**Which of the films that contain arsenic has the wanted ionisation energy?**

Out of 9 films that contain arsenic, which one has an ionisation energy of 4.79 eV (within 0.04 eV)? To find out, we calculated the ionisation energy for the candidates one after the other, using PBE+D3(BJ) in CP2K 2026.2. The table below lists the band gap of each candidate, taken from earlier calculations.

```json
[
  {"candidate": "AlAs(110)", "crystal structure": "zinc blende", "film": "8.1 Å", "band gap (eV)": 1.156},
  {"candidate": "AlGaBiAs(11-20)", "crystal structure": "R3m", "film": "4.3 Å", "band gap (eV)": 1.254},
  {"candidate": "Al4As3P(10-10)", "crystal structure": "–", "film": "14 Å, P at the surface", "band gap (eV)": 1.640},
  {"candidate": "Ga5As2P3(110)", "crystal structure": "–", "film": "10 Å, As at the surface", "band gap (eV)": 0.795},
  {"candidate": "InAs(110)", "crystal structure": "zinc blende", "film": "8.6 Å", "band gap (eV)": 0.811},
  {"candidate": "SrCd2SbAs(11-20)", "crystal structure": "–", "film": "9 Å, As at the surface", "band gap (eV)": 0.401},
  {"candidate": "Al4SbAs3(10-10)", "crystal structure": "–", "film": "14 Å, Sb at the surface", "band gap (eV)": 0.693},
  {"candidate": "Al2AsP(11-20)", "crystal structure": "R3m", "film": "7.9 Å", "band gap (eV)": 1.251},
  {"candidate": "AlGa2In3As3P3(10-10)", "crystal structure": "P31m", "film": "12.3 Å", "band gap (eV)": 1.066}
]
```

Among films that contain arsenic, earlier results show that a higher ionisation energy is mostly found where the band gap is larger. This guided our choice.

First we calculated InAs(110): 4.88 eV.

The result is too high. Ga5As2P3(110), with a band gap of 0.795 eV, is a candidate with a smaller band gap, and it gives 4.79 eV.

This meets the target: Ga5As2P3(110) gives 4.79 eV, which is close enough to 4.79 eV. We needed two runs in total.